**Electron affinity among films with (11-20) faces**

We have 8 films with (11-20) faces. We want one whose electron affinity is 3.5 eV, give or take 0.1 eV. Candidates are calculated one by one with r2SCAN+D4 in the unnamed code. The calculations used structures already relaxed with a different method, PBEsol. The table shows the band gap for every candidate, taken from earlier calculations.

```
candidate,crystal structure,film,band gap (eV)
Al2O3(11-20),R-3,7.2 Å,4.3
GaIn3N4(11-20),R3m,8.6 Å,0.7
InF3(11-20),R-3c,13.5 Å,3.6
ZnHgSeS(11-20),P3m1,8.1 Å,1.6
Zn2Hg3Te4Se(11-20),R3m,6.6 Å,1.4
GaInSb2(11-20),R3m,8.9 Å,0.9
Al2GaAs3(11-20),P3m1,4.0 Å,2.1
Na3I2Br(11-20),P-6m2,4.3 Å,4.8
```

We use a rule from earlier results for films with (11-20) faces. A larger band gap usually comes with a smaller electron affinity. This guides the choice. The first candidate is Na3I2Br(11-20). Its electron affinity comes out at 2.1 eV. The result is below the target. We move to InF3(11-20), with a smaller band gap of 3.6 eV. Its result is 6.4 eV. A straight line through the last two results puts the target at a band gap of about 4.4 eV. Of the candidates left, Al2O3(11-20) comes nearest, at 4.3 eV, and it gave 3.3 eV. After three runs, the search stops without finding the crystal. The results and the guiding rule point to a band gap between 3.6 eV and 4.3 eV. No candidate left untried lies in that interval. The nearest was Al2O3(11-20), with 3.3 eV.